It was to be found at which pressure the minimum direct gap of AlAs (zinc blende) comes to 2.29 eV, within 0.04 eV. For this, calculations were run with WC in Elk 10.4.9. The calculations were done on structures that had previously been relaxed with PBEsol. The answer has to be looked for among 0, 2, 4 and 8 GPa, since runs are possible at these settings only.

The first run, at 0 GPa, gave 1.88 eV.

Since the first run already used an extreme setting and its value came out too low, the search could only continue in one direction. The next run was made at 2 GPa, which gave 2.09 eV.

From a straight line through the last two runs, the target is expected at about 3.9 GPa. The closest available setting is 4 GPa, and it gave 2.28 eV.

The target of 2.29 eV is met within the tolerance, so no further runs were needed.